### Finding the pressure at which KBr (CsCl type) reaches a target lattice parameter a

To find the pressure at which the lattice parameter a of KBr (CsCl type) is 3.890 Å, within 0.020 Å, I ran a series of calculations with PBEsol in ABINIT 10.8.3. Bear in mind that the calculations can be set up at 0, 2, 4 and 8 GPa and at no other settings.

The first run, at 0 GPa, gave 3.932 Å. The value so far was too high, and since pressure usually shortens the lattice parameters, the next setting had to lie on the side that corrects this. I chose 2 GPa, which gave 3.820 Å. No setting reached the target in the end. 0 GPa and 2 GPa are neighbours among the available settings, and 3.890 Å lies between their results, yet neither result falls within the tolerance. The closer of the two is 0 GPa, with 3.932 Å, and a straight line between them reaches the target at about 0.7 GPa.